The goal here is to find, among 9 crystals of space group Fd-3m, a crystal with a formation energy of -0.80 eV/atom, within 0.03 eV/atom. Each candidate is calculated separately with r2SCAN+SOC in the unnamed code.

The table below collects the mean nearest-neighbour distance of the candidates, taken from earlier calculations.

<table>
<tr><th>candidate</th><th>mean nearest-neighbour distance (Å)</th></tr>
<tr><td>NaIn</td><td>3.17</td></tr>
<tr><td>VW</td><td>2.67</td></tr>
<tr><td>TiW</td><td>2.75</td></tr>
<tr><td>TaW</td><td>2.79</td></tr>
<tr><td>Zr2C</td><td>2.30</td></tr>
<tr><td>Ti2C</td><td>2.10</td></tr>
<tr><td>Sc2C</td><td>2.29</td></tr>
<tr><td>Ta2C</td><td>2.18</td></tr>
<tr><td>WMo</td><td>2.74</td></tr>
</table>

We can narrow the search with a trend seen in earlier results for crystals of space group Fd-3m: those with a larger mean nearest-neighbour distance mostly also have a higher formation energy. For TiW, the first candidate, the calculated formation energy is -0.01 eV/atom. The value lies above the target. We therefore choose a crystal with a smaller mean nearest-neighbour distance, namely Ta2C (2.18 Å), which gives -0.56 eV/atom. Since the result is above the target, we look for a smaller mean nearest-neighbour distance. Ti2C, at 2.10 Å, gives -0.80 eV/atom. This result meets the tolerance, so this crystal is the one we wanted.